The task was to find a crystal with a substitution energy of 8.58 eV, within 0.30 eV, among 9 germanium-doped crystals. Calculations used PBEsol in Quantum ESPRESSO, one crystal after another.

Earlier calculations gave the distance to the site's neighbours of each candidate. The table lists them.

```
candidate,crystal structure,defect,mean distance to neighbours (Å)
BPS4,I-4,"Ge-doped, cell of 30 atoms",2.37
AlN,rock salt,"Ge-doped, cell of 54 atoms",2.24
AlGaInP3,Imm2,"Ge-doped, cell of 30 atoms",2.51
Al5InN6,P3m1,"Ge-doped, cell of 48 atoms",1.88
ZrTiCN,R3m,"Ge-doped, cell of 32 atoms",2.42
AlNi,CsCl type,"Ge-doped, cell of 32 atoms",2.46
Ga5InAs4P2,P3m1,"Ge-doped, cell of 36 atoms",2.50
Al3NO3,R-3m,"Ge-doped, cell of 28 atoms",2.26
TaMoCN,R3m,"Ge-doped, cell of 28 atoms",2.50
```

Among germanium-doped crystals, a larger distance to the site's neighbours had mostly gone with a lower substitution energy in earlier results. We used this to choose.

1. Ge-doped ZrTiCN was calculated first. The substitution energy was 3.26 eV.
2. The result was below the target. We chose Ge-doped AlN, whose distance to the site's neighbours was smaller at 2.24 Å. It gave 11.00 eV.
3. A linear estimate placed the target at a distance to the site's neighbours of about 2.30 Å. Among the remaining crystals, Ge-doped Al3NO3 was closest at 2.26 Å. It came out at 8.78 eV.

That was within the tolerance, so this crystal was the one sought. No more crystals were tried.